At which strain along [001] under uniaxial stress does AlGa3As2P2 (Pmm2) reach a mean nearest-neighbour distance of 2.417 Å, within 0.001 Å? I worked this out with PET-OMat-S calculations in UPET 0.3.1. The setup allows runs at -1, 0, +1 and +2 %, but not at any other setting.

The first run, at 0 %, gave 2.420 Å.

With the current value too high, and given that stretching a crystal usually moves its atoms apart, the sensible next step was −1 %. It produced 2.417 Å.

This lands close enough to the target of 2.417 Å, and the search ended after two runs.